Crystals of four elements: search for a set Debye temperature

This search looked for a crystal among 12 crystals of four elements whose Debye temperature came to 334.41 K within 20.00 K, calculating each candidate in turn with r2SCAN in the unnamed code.

The following table gives the volume per atom of the candidates, as found in earlier calculations.

```
candidate    structure  volume per atom (Å³)
ZnCu2GeSe4       I-42m                 21.77
Rb2CuAuO2         C2/m                 25.49
LiCoIrSi         F-43m                 11.05
HfTa2SiC4         P3m1                 13.51
ZrTi3Ni4Ge4      P-43m                 15.30
GaAg2BSe4          I-4                 21.96
BaTi2PbO6        Fm-3m                 12.47
Ba2SrHf3O9      P4/mmm                 14.37
LaYAl2O6        P4/mmm                 10.42
KLaHf2O6         Fm-3m                 13.88
MgCd3Se2S2        Cmm2                 26.37
Rb2TaNbO6       P4/mmm                 13.15
```

Since earlier results for crystals of four elements had mostly paired a larger volume per atom with a lower Debye temperature, this relation was used to pick the next candidate. Rb2CuAuO2 was calculated first and gave 140.17 K. A result that low called for a smaller volume per atom. The next candidate, ZnCu2GeSe4, with a volume per atom of 21.77 Å³, gave 277.95 K. The value lay below the target. ZrTi3Ni4Ge4, with a smaller volume per atom of 15.30 Å³, was calculated next and gave 486.79 K. The search was stopped at this point. Judged by the results and by the rule behind the search, the crystal sought should have had a volume per atom from 15.30 Å³ to 21.77 Å³. None of the untried candidates lay within these bounds. The closest value recorded, 277.95 K, belonged to ZnCu2GeSe4.